The aim is to find, among 10 crystals that contain copper, one whose mean nearest-neighbour distance is 2.506 Å to within 0.020 Å. Each candidate is calculated in turn with SevenNet-l3i5, using SevenNet.

The mean atomic mass of each candidate is known beforehand and is shown below.

| candidate | structure | mean atomic mass (u) |
|---|---|---|
| Cu2Ge | P4/nmm | 66.6 |
| Cu5Au5Sn2 | P2 | 128.3 |
| CoNi3Cu8 | Pm-3m | 61.9 |
| CuGeP2 | I-42d | 49.5 |
| CsCuO | I4/mmm | 70.8 |
| MgCu3O4 | Pm | 34.9 |
| AlGaCu2O4 | P-3m1 | 36.0 |
| CdCu2SiO4 | P-3m1 | 41.4 |
| Cu3Te2Se | P-6m2 | 87.5 |
| Cu3SeS2 | P-6m2 | 55.6 |

Earlier results for crystals that contain copper show that those with a higher mean atomic mass mostly have a larger mean nearest-neighbour distance, which helps choose where to look next.

We start with CdCu2SiO4, which gives a mean nearest-neighbour distance of 1.914 Å. Too low a value calls for a higher mean atomic mass. The candidate Cu3Te2Se, with 87.5 u, is calculated next and gives 2.513 Å. With that, the crystal we were after is found, after two runs.